Which biaxial strain in the (0001) plane gives SrSb2O6 (P-31m) the wanted density

PBE calculations in Quantum ESPRESSO are used to find at which biaxial strain in the (0001) plane the density of SrSb2O6 (P-31m) equals 5.358 g/cm³, within 0.010 g/cm³. Calculations can be carried out only at the following settings: -3.6, -2.4, -1.2 and 0 %.

The first run, at -3.6 %, gives 5.436 g/cm³.

At this stage the value is too high. Given that stretching a crystal usually lowers its density, -2.4 % is the setting to try next, and it gives 5.364 g/cm³.

That result lies within the tolerance, so the search stops here after two runs.